Target band gap within a group of crystals that contain aluminium

Search over 10 crystals that contain aluminium for a band gap of 2.88 eV, within 0.10 eV. Method: PBE. Program: Quantum ESPRESSO. One candidate per run. The mean atomic mass is known for all candidates and is given here.

<table>
<tr><th>candidate</th><th>mean atomic mass (u)</th></tr>
<tr><td>Al2CoCu2 (R3m)</td><td>48</td></tr>
<tr><td>Al3GaSb3P (Amm2)</td><td>68</td></tr>
<tr><td>Lu2Al3N5 (Immm)</td><td>50</td></tr>
<tr><td>AlAsO4 (P3_221)</td><td>28</td></tr>
<tr><td>Al2GaBN4 (Fmm2)</td><td>24</td></tr>
<tr><td>AlOs2W (Heusler)</td><td>148</td></tr>
<tr><td>Al2Ga2As2PN (Cm)</td><td>49</td></tr>
<tr><td>AlIn2As2N (Imm2)</td><td>70</td></tr>
<tr><td>Al2In3Sb2As3 (R3m)</td><td>87</td></tr>
<tr><td>Sc8AlGaN10 (P-1)</td><td>30</td></tr>
</table>

For crystals that contain aluminium, earlier results indicate that the band gap is mostly smaller where the mean atomic mass is higher. The search uses this to decide which candidate to try. First candidate: Al2CoCu2, with 0.00 eV. Below the target. A lower mean atomic mass is needed, so Al2GaBN4 comes next, with 24 u. Its result is 2.87 eV. This is the one that was looked for, with the target of 2.88 eV met.